# Crystals of space group Amm2 that contain germanium and their shear moduli: finding the one we needed

The question was which of 10 crystals of space group Amm2 that contain germanium had a shear modulus of 35.05 GPa, within 2.00 GPa. We calculated the shear modulus one candidate at a time, with PET-OMat-S in UPET.

From earlier calculations we already had the volume per atom of each candidate, listed below.

\begin{tabular}{lr}
\hline
candidate & volume per atom (Å³) \\
\hline
Mg4SiGe3 & 19.498 \\
V2SiGe3 & 14.377 \\
Ti3CoPt2Si2Ge & 14.678 \\
W2Si3Ge & 14.084 \\
Ti2TaNi3Ge3 & 14.120 \\
Ti2TaNiPd2Ge3 & 15.313 \\
ZrWSi2Ge2 & 15.909 \\
PdPt5SiGe2 & 15.473 \\
Pd5IrSi2Ge & 14.857 \\
Pd4Pt2Ge3 & 15.669 \\
\hline
\end{tabular}

Earlier work on crystals of space group Amm2 that contain germanium had shown that a larger volume per atom mostly meant a lower shear modulus, so we chose accordingly.

1. The search began with Ti2TaNi3Ge3, at 68.16 GPa.
2. With the result above the target, we chose PdPt5SiGe2, which had a larger volume per atom at 15.473 Å³, and got 40.78 GPa.
3. We drew a straight line through the last two points, which hit the target at a volume per atom of about 15.756 Å³. The closest remaining candidate was Pd4Pt2Ge3 (15.669 Å³), and it came out at 35.48 GPa.

So this was the crystal we had been looking for.